## Search over the strain along [001] under uniaxial stress for a specified mean nearest-neighbour distance in InBN2 (P-4m2)

At what strain along [001] under uniaxial stress does the mean nearest-neighbour distance of InBN2 (P-4m2) reach 1.7869 Å, to within 0.0004 Å? This is answered with a series of mBEEF calculations in VASP. Calculations can be carried out only at -1.5, 0, +1.5 and +3 %, so any answer is restricted to these settings.

We start at 0 %, which gives 1.7803 Å. At this point the result is too low. It is known that stretching a crystal usually moves its atoms apart, so the search moves to +3 %, obtaining 1.7868 Å. This meets the target of 1.7869 Å within the tolerance, which concludes the search.